Looking for the right maximum zone-centre phonon frequency without LO shift among crystals that contain antimony

Calculations with PBEsol in the unnamed plane-wave code are made one candidate at a time, to find which of 12 crystals that contain antimony has a maximum zone-centre phonon frequency without LO shift of 391 cm⁻¹, within 10 cm⁻¹. Each candidate's mean nearest-neighbour distance has been calculated before, and the values are listed below.

| candidate | mean nearest-neighbour distance (Å) |
|---|---|
| Al7Sb2As2P3 (R3m) | 2.4419 |
| InCu2Sb (P-6m2) | 2.5802 |
| LiSbSe2 (R-3m) | 2.7978 |
| Cu2AgSb (P-6m2) | 2.5352 |
| BiSbO4 (P-4m2) | 2.1730 |
| InAlSb2 (P3m1) | 2.7175 |
| ZrZn4Sb2As2 (P4/mmm) | 2.6494 |
| TaSbS2 (P-6m2) | 2.5269 |
| BaZnPdSb2 (P4/nmm) | 2.8841 |
| Na3Sb (P6_3/mmc) | 3.1051 |
| ScSb (rock salt) | 2.9021 |
| Ga4SbAs2P (R3m) | 2.4402 |

Among crystals that contain antimony, a larger mean nearest-neighbour distance has mostly gone together with a lower maximum zone-centre phonon frequency without LO shift in earlier results, and that pattern guides the search.

To begin, LiSbSe2 is calculated. Its maximum zone-centre phonon frequency without LO shift is 246 cm⁻¹. Below the target, then. Next in line is Al7Sb2As2P3, chosen for its smaller mean nearest-neighbour distance of 2.4419 Å, and it gives 448 cm⁻¹. By a linear estimate from the last two results, the target lies near a mean nearest-neighbour distance of 2.5423 Å. The closest remaining candidate is Cu2AgSb, at 2.5352 Å, which yields 257 cm⁻¹. Since the value is below the target, TaSbS2 follows, its mean nearest-neighbour distance of 2.5269 Å being smaller. It returns 387 cm⁻¹. This is the crystal the search was looking for, found after four runs.